### The minimum direct gap of TiGe3O8 (C2/m) as a function of biaxial strain in the (010) plane: locating a target value

The aim here is to find the biaxial strain in the (010) plane at which the minimum direct gap of TiGe3O8 (C2/m) comes to 2.39 eV, within 0.01 eV. Each step is an r2SCAN calculation run in VASP. Since calculations could be done at -1, 0, +1 and +2 % only, the question must be answered among these values.

At 0 %, the starting point, the result is 2.41 eV. The result lies above the target, and the direction is not yet known, so we add a run at +2 %. It gives 2.48 eV. A straight line through the last two runs reaches the target at about -0.6 %. The nearest available setting is -1 %, which gives 2.39 eV. This is within the tolerance, so the search ends here.

All of the calculations mentioned so far appear below, listed in the order in which they were run.

| strain (%) | minimum direct gap (eV) |
|---|---|
| 0 | 2.41 |
| 2 | 2.48 |
| -1 | 2.39 |